Our goal here: a mean nearest-neighbour distance of 1.6353 Å for SiO2 (C222_1), within 0.0009 Å, by choosing the right biaxial strain in the (001) plane. All runs are done with Tersoff in LAMMPS. Calculations are limited to this set: -2, -1, 0, +1 and +2 %.

Our starting point is 0 %, with a result of 1.6372 Å. The result so far is too high. Since stretching a crystal usually moves its atoms apart, the next run uses -2 %, which gives 1.6290 Å. With the target between the results at -2 % and 0 %, the next setting is -1 %, which gives 1.6329 Å. The target of 1.6353 Å lies between the results for the neighbouring settings -1 % and 0 %, but neither result is within the tolerance. The closer of the two is 0 %, with 1.6372 Å. A straight line between the two results reaches 1.6353 Å at about -0.4 %.